Which of 15 films with (11-20) faces has a surface energy of 1.86 J/m², within 0.05 J/m²? Calculations with MACE-MPA-0+D3(BJ) in MACE are run for one candidate at a time.

The mean nearest-neighbour distance of every candidate is known from earlier calculations. The following table collects these values.

```
candidate         crystal structure    film  mean nearest-neighbour distance (Å)
GaP(11-20)                 wurtzite   7.8 Å                               2.3297
AlInP2(11-20)                   R3m  10.1 Å                               2.3863
HfTiSi2C4(11-20)               P3m1   4.9 Å                               1.8373
MgZnTe2(11-20)                  R3m   6.6 Å                               2.6569
ZnGeN2(11-20)                   R3m   4.8 Å                               1.8385
HfSiC2(11-20)                   R3m   8.3 Å                               1.9263
AlAs(11-20)                wurtzite  10.0 Å                               2.4328
NaBiS2(11-20)                  R-3m   8.0 Å                               2.6493
Al2TeC(11-20)                   R3m   9.1 Å                               2.1045
MgZnSeS(11-20)                 P3m1   4.0 Å                               2.3383
MgSnO3(11-20)                   R-3   7.9 Å                               2.0153
MgPbO3(11-20)                   R3c  10.8 Å                               2.0658
LiTaO3(11-20)                   R3c  10.4 Å                               1.9022
InCdSbS(11-20)                  R3m  11.0 Å                               2.5981
Al4GaSb4P(11-20)                R3m   6.4 Å                               2.5385
```

Earlier results for films with (11-20) faces show that the mean nearest-neighbour distance and the surface energy mostly move in opposite directions. This trend guides the choice of candidates. The first candidate is AlAs(11-20). Its surface energy comes out as 0.83 J/m². The result is below the target. Moving to a smaller mean nearest-neighbour distance leads to HfTiSi2C4(11-20), whose mean nearest-neighbour distance is 1.8373 Å. The calculation gives 1.83 J/m². It meets the target of 1.86 J/m² within the tolerance. The search ends after two runs.